**Finding the biaxial strain in the (010) plane that gives InTlTeSe (Ima2) the wanted minimum direct gap**

The aim is to find the biaxial strain in the (010) plane at which InTlTeSe (Ima2) reaches a minimum direct gap of 0.24 eV, to within 0.01 eV. We use PBEsol calculations, run in VASP 6.6.1. The workflow supports runs at -2, -1, 0, +1 and +2 % and at no other settings.

At +1 %, the first run gives 0.37 eV. The result is too high, and with just one run the direction is unclear. We therefore try 0 %, which gives 0.32 eV. Drawing a straight line through the last two results puts the target at about -1.6 %. We run at -2 %, the closest setting available, and get 0.24 eV. That is within the tolerance, so the search stops here.